### Locating the strain along [010] under uniaxial stress that yields a desired density for KZr2BiO6 (Pmm2)

This section locates the strain along [010] under uniaxial stress at which the calculated density of KZr2BiO6 (Pmm2) equals 5.843 g/cm³, within 0.004 g/cm³. All runs use PBE in VASP. Calculations are available only at 0, +1.2, +2.4 and +3.6 %.

A first calculation at 0 % returns 5.897 g/cm³.

The value obtained so far is too high. It is known that stretching a crystal usually lowers its density, so the search moves to +2.4 % and obtains 5.844 g/cm³. The search is complete after two runs, since this value matches the target within the tolerance.